## Matching a target ionisation energy within films that contain tellurium

Which of 14 films that contain tellurium has an ionisation energy of 4.849 eV, within 0.050 eV? Ionisation energy is calculated one candidate at a time with PBEsol in the unnamed plane-wave code. The table gives the band gap of each candidate, taken from earlier calculations.

```
candidate           crystal structure                     film  band gap (eV)
Mg2Zn2TeSe3(11-20)                  –   8 Å, Te at the surface           2.16
Sn2Pb3Te4Se(100)                 I4mm                    8.9 Å           0.43
Pb3TeSeS(11-20)                  P3m1                   10.9 Å           0.59
MgCdTe2(11-20)                   P3m1                   11.4 Å           1.92
CdHg4Te4Se(11-20)                 R3m                    4.6 Å           1.35
Zn4CdTe4Se(100)                  Imm2                    8.6 Å           1.72
Mg5Zn5Te6Se4(110)                   –  11 Å, Se at the surface           1.71
MgZn4Te5(11-20)                   R3m                    8.7 Å           1.94
Zn4TeSe2S(11-20)                 P3m1                    6.0 Å           2.22
Zn2CdHg2Te5(010)                 Imm2                    4.5 Å           1.50
Al2CuAgTe4(100)                 I-42m                   15.2 Å           0.50
ScGe2SbTe5(010)                    Cm                    5.9 Å           0.98
Ag6TeO6(11-20)                    R-3                   10.3 Å           0.27
Sc6TeO12(10-11)                   R-3                   11.8 Å           2.79
```

Earlier results for films that contain tellurium show that those with a larger band gap mostly have a higher ionisation energy. This guides the choice.

Start with Sn2Pb3Te4Se(100). Its ionisation energy is 4.540 eV. That is too low, so the next candidate has a larger band gap: ScGe2SbTe5(010), with 0.98 eV. It gives 4.665 eV. By a straight line through the last two points, the target lies near 1.79 eV in band gap. Zn4CdTe4Se(100) (1.72 eV) is nearest and gives 5.321 eV. Linear estimate from the last two results: band gap about 1.19 eV. Closest remaining is CdHg4Te4Se(11-20), at 1.35 eV, giving 5.121 eV. The search ended without a match after four runs. From the results so far and the search rule, the wanted crystal should have a band gap between 0.98 eV and 1.35 eV, but no untried candidate falls in that range. The closest result was that of ScGe2SbTe5(010), at 4.665 eV.